The goal is the thickness of a film with (11-20) faces that brings the electron affinity of MgZnSe2 (P3m1) to 3.34 eV, with a tolerance of 0.02 eV. The runs use PBE in GPAW. The search is limited to the settings 4.1, 6.2, 8.3 and 10.4 Å.

The first run, at 10.4 Å, gives 3.74 eV. The first run uses a setting at the end of the available range and gives a value that is too high. Only settings on one side remain, so the next run uses 6.2 Å, which gives 3.54 eV. The result moves toward the target but falls short, so we continue to 4.1 Å and obtain 3.34 eV. The target of 3.34 eV is met within the tolerance, so no further run is needed.